**Tuning the volume per atom of Ba2HfTiO6 (P4/mmm) by biaxial strain in the (100) plane**

For Ba2HfTiO6 (P4/mmm), we look for the biaxial strain in the (100) plane that gives a volume per atom of 13.9 Å³ within 0.1 Å³, using r2SCAN calculations in VASP. The setup permits runs at -3, -1.5, 0, +1.5 and +3 %. No intermediate or further settings enter the calculation.

The first run, at 0 %, gives 13.6 Å³.

The current value is too low. Since stretching a crystal usually gives it more volume, the search moves to +3 %, which gives 14.2 Å³.

A straight line through the last two runs reaches the target at about +1.5 %. The nearest available setting is +1.5 %, and it gives 13.9 Å³.

That meets the tolerance, so no further run is needed.